Searching crystals of three elements for a set elastic constant C12

Of 13 crystals of three elements, we looked for one with an elastic constant C12 of 124.2 GPa to within 4.0 GPa, calculating the elastic constant C12 with PET-MAD-S 1.6+D3(BJ) in UPET 0.3.1 for one candidate at a time.

Values of volume per atom for all candidates were already available from earlier calculations:

| candidate | volume per atom (Å³) |
|---|---|
| CaTiO3 (cubic perovskite) | 11.309 |
| PTeI (P3m1) | 29.621 |
| Al7Sb4P3 (R3m) | 25.060 |
| WMoO4 (P-6m2) | 11.602 |
| Zn2NCl (P3m1) | 16.141 |
| GaInSe2 (R3m) | 26.740 |
| Ga2TeSe (P6_3mc) | 27.262 |
| AlGa2P3 (P3m1) | 20.074 |
| Al2AsP (R3m) | 21.380 |
| AlGa4As5 (R3m) | 22.470 |
| AlGa2Sb3 (P3m1) | 28.630 |
| Ru4SiGe3 (R3) | 13.845 |
| AgInTe2 (I-42d) | 33.408 |

For crystals of three elements, a larger volume per atom had mostly come with a lower elastic constant C12 in earlier results, so the search followed that trend.

1. We started with Al7Sb4P3, which gave 39.7 GPa.
2. This was too low, so the next candidate had a smaller volume per atom: WMoO4, at 11.602 Å³. It gave 126.4 GPa.

This crystal was the one sought, which ended the search.